In this example we search among 11 crystals that contain magnesium. The goal is a minimum direct gap of 3.788 eV, within 0.100 eV. We run PBE calculations in CP2K 2026.2, one candidate after another. Here is a table of the formation energy for all candidates. The values come from earlier calculations.

| candidate | structure | formation energy (eV/atom) |
|---|---|---|
| MgCdTe2 | P-4m2 | -0.6584 |
| MgHgW2O8 | P2 | -1.9992 |
| MgPbS2 | R3m | -0.8354 |
| MgZn2WO6 | I4/m | -1.7665 |
| BaMgF4 | P4/mmm | -3.4135 |
| MgZnO2 | P-4m2 | -1.9546 |
| MgTi2O5 | Cmcm | -2.9544 |
| MgSnC2N4 | C2/m | -0.2038 |
| Mg3ZnO4 | C2/m | -2.3376 |
| Mg4SiGeO8 | P3m1 | -2.4229 |
| MgZn3O4 | Cm | -1.7083 |

Here is a useful pattern from earlier results. Among crystals that contain magnesium, the minimum direct gap is mostly smaller when the formation energy is higher. This guides the search.

Let us begin with MgCdTe2. Its minimum direct gap is 1.333 eV.

This result is too low. So we pick a crystal with a lower formation energy. We choose Mg4SiGeO8, whose formation energy is -2.4229 eV/atom. It gives 3.730 eV.

This crystal is the one we wanted. The search ends after two runs.